The aim is to find which of 8 crystals that contain zinc has a volume per atom of 22.059 Å³, within 0.700 Å³. The volume per atom is calculated for one candidate at a time, with SevenNet-0 in SevenNet. For all candidates, the mean atomic mass is known in advance. It is listed in the following table.

```
candidate	mean atomic mass (u)
CdZnS2 (P3m1)	60.48
K4ZnAs2 (R-3m)	53.09
ZnFeCo2 (P4/mmm)	59.77
ZnPt3S4O2 (Amm2)	81.09
ZnGeO3 (Cm)	37.20
ZnCu5O6 (P-3m1)	39.93
Zn2Cd2TeSe3 (Cm)	90.01
MgZnSiSe4 (C2/m)	61.95
```

Among crystals that contain zinc, a higher mean atomic mass mostly goes with a larger volume per atom, as earlier results show. The search uses this to choose the next candidate.

The first calculation is for ZnGeO3. It yields a volume per atom of 11.482 Å³.

A result that is too low calls for a higher mean atomic mass. The candidate ZnFeCo2 has 59.77 u. It yields 11.623 Å³.

Since the result is too low, ZnPt3S4O2 is chosen next for its higher mean atomic mass of 81.09 u. It yields 16.037 Å³.

Being below the target, this calls for a candidate with a higher mean atomic mass. Zn2Cd2TeSe3, at 90.01 u, gives 28.118 Å³.

The four runs did not yield a crystal that meets the target of 22.059 Å³. On the basis of the results and the search rule, such a crystal would have a mean atomic mass between 81.09 u and 90.01 u. There is no remaining candidate in that range. The closest value obtained was 16.037 Å³, for ZnPt3S4O2.